The aim of this search is to find which of 12 crystals of space group P3m1 has a minimum optical phonon frequency of 125.0 cm⁻¹, within 3.0 cm⁻¹. The minimum optical phonon frequency is calculated for one candidate at a time with HSE06 in the unnamed code.

Earlier calculations provide the bulk modulus for every candidate, as set out in the following table.

| candidate | bulk modulus (GPa) |
|---|---|
| GaB2SbAs2 | 99 |
| AlWN2 | 268 |
| HfMoSi2C4 | 201 |
| Ta2NbSiC4 | 220 |
| NiAuPdSn | 105 |
| ZrTa2SiC4 | 191 |
| MgHfN2 | 185 |
| NbVN2 | 260 |
| AlAgS2 | 82 |
| VMoSi2C4 | 236 |
| ZrCdN2 | 178 |
| WMoSi2C4 | 248 |

Earlier results for crystals of space group P3m1 show that those with a higher bulk modulus mostly have a higher minimum optical phonon frequency, and this guides the choice of candidates.

1. The search started from WMoSi2C4, for which the calculated minimum optical phonon frequency is 86.1 cm⁻¹.
2. The last result is too low, so a crystal with a higher bulk modulus was taken next: AlWN2, with a bulk modulus of 268 GPa. It gave 177.1 cm⁻¹.
3. A straight line through the last two results places the target at a bulk modulus of about 257 GPa. Of the remaining candidates, NbVN2 comes nearest, at 260 GPa, and it gave 125.8 cm⁻¹.

The result matches the target of 125.0 cm⁻¹, so this is the crystal that was looked for.